Among 12 crystals that contain lead, one with an effective electron mass of 0.368 mₑ, within 0.020 mₑ, is sought. Each candidate gets a separate WC calculation in GPAW. The crystal structures were relaxed beforehand with PBEsol.

The band gap of every candidate is known from earlier calculations:

| candidate | structure | band gap (eV) |
|---|---|---|
| CdSnPbCl6 | P312 | 1.69 |
| HfSiGePbO8 | Imm2 | 0.77 |
| CaSnPbCl6 | P312 | 2.87 |
| VPb2BiO6 | Amm2 | 1.23 |
| ZnSnPbCl6 | P312 | 1.51 |
| ZnPbTeSe | P3m1 | 0.43 |
| Si2SnPbO8 | Imm2 | 1.04 |
| Li4Ti2SiPbO10 | P-4m2 | 1.85 |
| Si2SnPbS6 | R3 | 1.14 |
| Pb2SeSO6 | Pm | 2.82 |
| ZnPb2Se3 | P3m1 | 0.55 |
| LaTa3Pb3O12 | R3m | 2.91 |

For crystals that contain lead, earlier results show band gap and effective electron mass mostly rising together. A larger band gap therefore points to a larger effective electron mass. The first run, on ZnPb2Se3, yields 0.427 mₑ. Too high, so the search moves to a smaller band gap and takes ZnPbTeSe (0.43 eV), which yields 0.355 mₑ. This crystal fits the target, and no further candidates are needed.